For MgO (rock salt), I searched for the thickness of a film with (001) faces that brings the electron affinity to 1.72 eV ± 0.02 eV. All runs used HSE06@PBE in GPAW. The crystal structures were relaxed beforehand with PBE. The available settings are limited to 4.3, 8.5, 12.8 and 17 Å, and I have no runs at any other value.

I began with a run at 8.5 Å, which gave 1.48 eV. The value is below the target. To find the direction, I tried 4.3 Å, which gave 1.73 eV. The result lies within the tolerance of the target, so no further runs are needed.